We search 11 crystals that contain sodium for a band gap of 4.9 eV, with a tolerance of 0.2 eV, calculating one candidate at a time with LDA (VWN) in FLEUR MaX-R8.1. The geometries come from an earlier relaxation with PBEsol.

The following table gives the known mean atomic mass for each candidate.

```
candidate,structure,mean atomic mass (u)
NaTaN2,R-3m,58
NaCd3,Cu3Au type,90
NaInSe2,R-3m,74
Ba4NaBi3O,I4/mcm,135
Na2Li3F5,I4/mmm,16
NaSbN2,R-3m,43
NaLaZr2O6,Cm,44
NaFeAs,P4/nmm,51
NaAgSe,P4/nmm,70
NaLaTi2O6,I-42m,35
NaCl,rock salt,29
```

To guide the choice, we rely on earlier results for crystals that contain sodium: where the mean atomic mass is higher, the band gap is mostly smaller.

First, NaTaN2 is calculated, giving a band gap of 1.2 eV. Too low. A lower mean atomic mass should help, so Na2Li3F5 is next, with a mean atomic mass of 16 u. It gives 6.7 eV. From a straight line through the two most recent results, we need a mean atomic mass of about 30 u. NaCl, with 29 u, is the closest of the remaining candidates and gives 4.8 eV. This is the crystal we were looking for, so the search stops here.